### Matching a wanted net spin moment per atom within crystals of space group Imm2 that contain copper

One candidate at a time, PBEsol calculations in VASP 6.6.1 give the net spin moment per atom of 10 crystals of space group Imm2 that contain copper, until one reaches 0.50 μB within 0.02 μB.

Known from earlier work, the density of states near the Fermi level of each candidate is shown below.

| candidate | DOS within 0.2 eV of the Fermi level (states/eV per atom) |
|---|---|
| Zn4CuO5 | 0.398 |
| Fe2CoCuB4 | 0.508 |
| CoCu3Pt3 | 1.175 |
| CoNiCu | 1.186 |
| Zn2CuO3 | 0.601 |
| Co2NiCu | 1.093 |
| AlCo2Cu2 | 0.664 |
| CoCu3Ag | 0.858 |
| CoCu3 | 0.775 |
| CoNiCu2 | 1.082 |

Previous work on crystals of space group Imm2 that contain copper shows that their densities of states near the Fermi level and net spin moments per atom mostly increase together, which guides the selection. For CoCu3, calculated first, the result is 0.30 μB. The last value is too low. A higher density of states near the Fermi level points to CoNiCu2, at 1.082 states/eV per atom, which gives 0.49 μB. That settles the search: this crystal is the one wanted.